Among 8 films with (010) faces that contain nitrogen, a crystal with a work function of 2.614 eV, within 0.070 eV, was sought by calculating the work function of one candidate after another with PBE in Quantum ESPRESSO.

The table below lists the candidates together with their mean nearest-neighbour distance, taken from earlier calculations.

\begin{tabular}{lrrr}
\hline
candidate & crystal structure & film & mean nearest-neighbour distance (Å) \\
\hline
Ta2WCN2(010) & Amm2 & 4.6 Å & 2.0056 \\
ZrTiN2(010) & Pmmn & 4.5 Å & 2.1303 \\
Zr2HfTiN2(010) & Amm2 & 11.5 Å & 2.1739 \\
VBiN2F2(010) & Cmmm & 15.1 Å & 2.0025 \\
Ta2NbCN2(010) & Amm2 & 4.6 Å & 2.0070 \\
ZrHfTiN3(010) & Imm2 & 6.7 Å & 2.1627 \\
Hf2TiCN2(010) & Imm2 & 4.5 Å & 2.1621 \\
WMo3N2(010) & Imm2 & 4.2 Å & 2.1015 \\
\hline
\end{tabular}

The choice was guided by earlier results for films with (010) faces that contain nitrogen, in which a larger mean nearest-neighbour distance usually accompanied a smaller work function.

For ZrHfTiN3(010), the first crystal calculated, the work function is 2.442 eV.

This is too low, so a crystal with a smaller mean nearest-neighbour distance is taken next: ZrTiN2(010), with a mean nearest-neighbour distance of 2.1303 Å. It gives 2.653 eV.

This crystal is therefore the one that was sought, and the search ended there.